## Finding a target ionisation energy among single layers

Among 12 single layers, I searched for the one whose ionisation energy is 7.123 eV, with a tolerance of 0.100 eV. I calculated the ionisation energy for each candidate in turn using r2SCAN in the unnamed code.

The following table shows the band gap of the candidates, as known from earlier calculations.

```
candidate	band gap (eV)
GaCl3	4.5
GaTeCl	2.7
Bi5SbTe9	1.1
BaIF	4.9
Ga2Sb4Te9	0.5
GePbS2	1.7
PbBi2Te4	1.3
AlCl3	6.3
In2Sb4Te9	0.3
InCl3	4.6
AlN	3.5
BiSb3Te4Se2	0.9
```

Earlier results for single layers show that those with a larger band gap mostly have a higher ionisation energy. I used this to guide my choice.

1. The search started with Ga2Sb4Te9, whose ionisation energy turned out to be 4.955 eV.
2. This was too low, so I chose a crystal with a larger band gap next: AlN, whose band gap is 3.5 eV. It gave 5.550 eV.
3. To bring the result up, I went to AlCl3, which has a larger band gap (6.3 eV). Its result was 8.308 eV.
4. Using the last two results for a linear estimate, I expected the target at a band gap of about 5.1 eV. Among the remaining crystals, BaIF with 4.9 eV was the nearest, and its result was 7.155 eV.

This crystal is the one I was looking for, so the search ended there.